At which biaxial strain in the (11-20) plane does the density of VMoC (P3m1) reach 7.514 g/cm³, within 0.010 g/cm³? Calculations with rev-vdW-DF2 in CP2K answer this. Runs are possible only at -1, -0.5, 0, +0.5 and +1 %.

Run 1 at +0.5 %: 7.461 g/cm³. So far the value is too low. Given that stretching a crystal usually lowers its density, 0 % is run next and produces 7.516 g/cm³. This meets the target 7.514 g/cm³ within the tolerance. The search ends here, after two runs.